At what thickness of a film with (100) faces does the mean nearest-neighbour distance of GeO2 (P4_2/mnm) reach 1.8745 Å, to within 0.0020 Å? This is answered with a series of PET-OMat-S calculations in UPET 0.3.1. Runs are possible at 4.4, 6.6, 8.8 and 11.1 Å and at no other setting.

Starting at 4.4 Å gives a value of 1.8360 Å. With the first run at the limit of the range giving too low a value, the remaining settings all lie on one side of it. Of these, 6.6 Å is taken next. The result is 1.8656 Å. This moves towards the target without reaching it. Continuing in the same direction, 8.8 Å gives 1.8706 Å. Still short of the target, although the direction was correct. A run further on, at 11.1 Å, returns 1.8758 Å. As this falls within the tolerance, the search is complete after four runs.